### Selection by surface energy among films with (11-20) faces

The 10 films with (11-20) faces are searched for a surface energy of 3.294 J/m², within 0.100 J/m², by calculating one candidate at a time with r2SCAN in the unnamed code.

Values of mean nearest-neighbour distance for the candidates, taken from earlier calculations:

| candidate | crystal structure | film | mean nearest-neighbour distance (Å) |
|---|---|---|---|
| TiTaC2(11-20) | R-3m | 9.3 Å | 2.12 |
| ScNbC2(11-20) | R-3m | 4.8 Å | 2.17 |
| ThAl2(11-20) | P6/mmm | 11.0 Å | 2.80 |
| CaSiGe(11-20) | R3m | 9.8 Å | 2.60 |
| HfWN2(11-20) | P-6m2 | 8.7 Å | 2.12 |
| HfVN2(11-20) | P-6m2 | 4.4 Å | 1.93 |
| Y2Sc2Si3(11-20) | P-6m2 | 4.7 Å | 2.70 |
| ZrZnN2(11-20) | P3m1 | 9.8 Å | 1.97 |
| Zn2BeSe2S(11-20) | P3m1 | 5.7 Å | 2.24 |
| Sn2SeS(11-20) | R-3m | 10.5 Å | 2.78 |

In earlier results for films with (11-20) faces, the surface energy is mostly lower where the mean nearest-neighbour distance is larger. Candidates are chosen accordingly. Starting with TiTaC2(11-20) gives 3.801 J/m². This is too high, so a crystal with a larger mean nearest-neighbour distance comes next: Zn2BeSe2S(11-20), with 2.24 Å. It gives 0.386 J/m². This is too low, so a crystal with a smaller mean nearest-neighbour distance comes next: ScNbC2(11-20), with 2.17 Å. It gives 3.357 J/m². The value falls inside the tolerance, so the search stops with this crystal.